The task was to identify, among 11 crystals that contain silver, a crystal with a mean nearest-neighbour distance of 2.59 Å ± 0.03 Å. I calculated candidates one by one using SevenNet-l3i5 in SevenNet 0.13.0.

Known mean atomic mass of the candidates:

| candidate | structure | mean atomic mass (u) |
|---|---|---|
| Ag3SbO4 | P-43n | 63.7 |
| AgSn | NiAs type | 113.3 |
| Cd2AgAuBi2 | R3m | 157.9 |
| KAg2AsO4 | I-42m | 49.2 |
| CoAg | P3m1 | 83.4 |
| Ag3W4 | Fmm2 | 151.3 |
| NiCuAg2Sn2 | Immm | 95.9 |
| KIn2AgSe4 | I-4 | 86.6 |
| BaAg2GeS4 | I-42m | 69.2 |
| InAg3 | Cu3Au type | 109.6 |
| ZnAg2SnS4 | I-4 | 66.0 |

To choose among the candidates, I rely on earlier results for crystals that contain silver, which show that those with a higher mean atomic mass mostly have a larger mean nearest-neighbour distance.

1. I began with KIn2AgSe4, whose mean nearest-neighbour distance I calculated as 2.71 Å.
2. To bring the value down, I picked ZnAg2SnS4, with a lower mean atomic mass (66.0 u), and got 2.43 Å.
3. The two latest results, joined by a straight line, point to a mean atomic mass of roughly 77.8 u. I chose CoAg, whose mean atomic mass of 83.4 u is closest, and got 2.58 Å.

This is the crystal the search was meant to find, and no further candidates need checking.